This search uses PBEsol in the unnamed plane-wave code to find the share of Pb replaced by Hg at which SnPb3 (C2/m) reaches a density of 11.65 g/cm³ within 0.09 g/cm³. Runs were not possible at arbitrary settings. We could use 0, 33.3, 66.7 and 100 % and no others.

At 0 %, the starting point, the calculation yields 10.52 g/cm³. We started at the edge of the range of settings. That result was too low, which left only the settings on one side as candidates. Of these, 66.7 % came next, with a result of 11.62 g/cm³. That is close enough to the target of 11.65 g/cm³, and no further runs were needed. In total the search took two runs.